Using r2SCAN in the unnamed code, the effective hole mass of 9 crystals of space group P1 is calculated one at a time until one comes to 2.2 mₑ, within 0.1 mₑ.

We already have the band gap of each candidate from earlier calculations. I have listed them here:

| candidate | band gap (eV) |
|---|---|
| Ta5NbO15 | 3.4 |
| ScInSiGeO7 | 4.0 |
| Zn2HgSe3 | 0.7 |
| Al2Ga4As3P3 | 1.7 |
| SiGeSnO6 | 3.7 |
| Zn2HgS3 | 1.2 |
| Zn3Be3Te4Se2 | 2.4 |
| Zn2HgTe3 | 0.5 |
| AlGaIn2Se4S2 | 0.5 |

The choice was guided by earlier results for crystals of space group P1, where those with a larger band gap mostly had a larger effective hole mass. The first candidate was Zn2HgTe3, with an effective hole mass of 0.3 mₑ. That is too low, so the next candidate has a larger band gap: Zn3Be3Te4Se2, with 2.4 eV. It gave 0.3 mₑ. The result lies below the target. The next candidate was ScInSiGeO7, with a larger band gap of 4.0 eV, and it gave 2.1 mₑ. That matches the target of 2.2 mₑ within the tolerance, so this is the crystal I was looking for. It took three runs to find it.